To establish the biaxial strain in the (0001) plane at which the band gap of WSi2 (P6_222) equaled 0.56 eV to within 0.02 eV, a series of HSE06 calculations was run in VASP. The geometries were taken from an earlier relaxation with PBE. Only the settings -3.6, -2.4, -1.2 and 0 % were available for the calculations.

The search began at 0 %, which gave 0.46 eV. An extreme setting was used first, and its result was too low. This left settings on one side only. Of these, -2.4 % was calculated next, with a result of 0.66 eV. A linear estimate from the last two runs placed the target near -1.2 %. The run at -1.2 %, the closest available setting, yielded 0.55 eV. This value fell within the tolerance, so the search was concluded after three runs.

The runs described above were made in the order shown below.

```
strain (%),band gap (eV)
0,0.46
-2.4,0.66
-1.2,0.55
```